## Finding the biaxial strain in the (001) plane that gives NbMo2CN2 (Pm) a chosen density

Let us ask at what biaxial strain in the (001) plane the density of NbMo2CN2 (Pm) equals 8.313 g/cm³, allowing a tolerance of 0.020 g/cm³. The answer comes from calculations with PBEsol, made in Quantum ESPRESSO 7.5. We are restricted to the settings -3.6, -2.4, -1.2 and 0 %, since these are the only ones for which calculations can be run.

At 0 %, the starting point, the result is 8.259 g/cm³. It helps here to recall that stretching a crystal usually lowers its density. The value obtained so far is too low, so the next run uses -1.2 %, on the side this indicates, and yields 8.345 g/cm³. Here the search finds no suitable setting. The target of 8.313 g/cm³ falls between the results for -1.2 % and 0 %, yet both miss it by more than the tolerance. The best available choice is -1.2 %, with 8.345 g/cm³. Linear interpolation between the two results suggests the target would be met at about -0.8 %.